At which share of Al replaced by Ga does the mean nearest-neighbour distance of BaAl2O4 (P6_322) come to 1.909 Å, within 0.002 Å? This is determined below with PBEsol in the unnamed plane-wave code. The settings considered here are restricted to 0, 25, 50, 75 and 100 %.

The first run, at 50 %, yields 1.918 Å. This value is too high, and a single run does not show in which direction to proceed, so a second run is made at 0 %. It gives 1.909 Å. This meets the target: at 0 %, a value of 1.909 Å is obtained, after two runs in total.